Pressure as a control on the electron mean free path at 300 K of Ru (hcp)

This section traces a search for the pressure at which the electron mean free path at 300 K of Ru (hcp) equals 8.99 nm, within 0.05 nm, based on r2SCAN calculations performed in the unnamed plane-wave code. No settings other than 0, 2.5, 5, 7.5 and 10 GPa were considered in the runs.

The search opens with a run at 0 GPa, which gives 8.62 nm. A value that is too low at the very end of the range leaves only one direction open. The search accordingly moves to 2.5 GPa, where the result is 8.88 nm. The value approached the target but did not reach it. Moving on to 5 GPa, the result is 9.14 nm. No available setting meets the target of 8.99 nm within the tolerance. The results for the neighbouring settings 2.5 GPa and 5 GPa bracket it, but both miss. Of the two, 2.5 GPa comes closest, giving 8.88 nm, and linear interpolation places the target at roughly 3.6 GPa.